Which of 13 crystals of space group P3m1 has a minimum optical phonon frequency of 158.5 cm⁻¹, within 4.0 cm⁻¹? This is answered by calculating the minimum optical phonon frequency of one candidate at a time, with r2SCAN in the unnamed plane-wave code. The table below lists the bulk modulus of each candidate, taken from earlier calculations.

| candidate | bulk modulus (GPa) |
|---|---|
| GaAlSb2 | 54.37 |
| MgZn3O4 | 143.15 |
| AlCuIr2 | 236.71 |
| Al3As2P | 80.50 |
| ZrHfCN | 244.72 |
| TaNbMo | 209.44 |
| HfNbSi | 130.22 |
| AgPdSnSb | 78.32 |
| ZrTiVN3 | 283.17 |
| AlGa2AsP2 | 83.54 |
| InAlN2 | 167.84 |
| Ag2RhIr | 178.75 |
| MgSiN2 | 163.58 |

For crystals of space group P3m1, the bulk modulus and the minimum optical phonon frequency have mostly risen together in earlier results. Those with a higher bulk modulus tend to have a higher minimum optical phonon frequency, and this guides the choice.

The search starts with HfNbSi, whose minimum optical phonon frequency turns out to be 143.0 cm⁻¹. That is below the target. The next candidate therefore has a higher bulk modulus: MgZn3O4, at 143.15 GPa, which gives 74.2 cm⁻¹. With MgZn3O4, the result went the wrong way. This shows that the bulk modulus is not the only factor, and the search continues from here. To bring the result up, the search picks a crystal with a higher bulk modulus: ZrHfCN (244.72 GPa). It gives 159.0 cm⁻¹. It matches the target of 158.5 cm⁻¹, so the search ends here.